Calculations with PBEsol in the unnamed plane-wave code, done for one candidate at a time, are used to find which of 10 crystals that contain silicon has a density of 6.660 g/cm³, within 0.100 g/cm³.

Known values of mean atomic mass for all candidates:

| candidate | structure | mean atomic mass (u) |
|---|---|---|
| AlAgSi | P4/nmm | 54.31 |
| SiGe2SnC4 | I2_12_12_1 | 42.51 |
| CoNiPt2Si4 | Pm | 77.52 |
| MoSiC | I4mm | 45.35 |
| LaRuSi | P6_3/mmc | 89.36 |
| YAlSi2O7 | C2 | 25.82 |
| MgZn7Si4 | P-43m | 49.53 |
| Zn2SiGeAs4 | I-4 | 66.40 |
| WMo3Si4Ge4 | I4mm | 72.88 |
| La2Fe3Ru3Si4 | P2/m | 71.74 |

For crystals that contain silicon, earlier results point to a trend: a higher mean atomic mass mostly comes with a higher density. The choice of candidates follows it.

First comes CoNiPt2Si4, whose density comes out as 9.727 g/cm³. For MoSiC, chosen for its lower mean atomic mass of 45.35 u after a result that was too high, the calculation gives 6.606 g/cm³. The target of 6.660 g/cm³ is met within the tolerance by this crystal, and no further candidates are needed.